### Locating the share of Ga replaced by Al that gives Ga8As7P (Cm) a chosen volume per atom

The aim is to find the share of Ga replaced by Al at which the volume per atom of Ga8As7P (Cm) reaches 23.606 Å³, to within 0.020 Å³. Calculations with revPBE in GPAW are used for this. The choice of setting is confined to 0, 25, 62.5, 75 and 100 %.

The search starts at 75 %, which gives 23.732 Å³. As the value is too high and the direction is not yet known, the next run is at 100 %. It yields 23.608 Å³. This is within the tolerance, so the search ends.